Share of Ga replaced by Al as a control parameter for the volume per atom of Ga4As3N (I-42m)

The aim was to identify the share of Ga replaced by Al at which Ga4As3N (I-42m) has a volume per atom of 19.9 Å³, within 0.1 Å³. To this end, GFN1-xTB calculations were carried out with tblite 0.8.0. The search is limited to the values 0, 25, 50, 75 and 100 %, at which calculations can be performed.

The search was started at 50 %, where 19.5 Å³ was found.

The first result is below the target, so a second point at 100 % was calculated to find the direction of change. A value of 18.6 Å³ was obtained.

A linear estimate from the previous two runs suggests 28 %. Accordingly, 25 % was chosen as the nearest available setting, yielding 20.1 Å³.

Although the target of 19.9 Å³ is bracketed by the results for the neighbouring settings 25 % and 50 %, both deviate from it by more than the tolerance. The best agreement is found for 25 %, with 20.1 Å³. By linear interpolation, the target would be reached at roughly 33 %.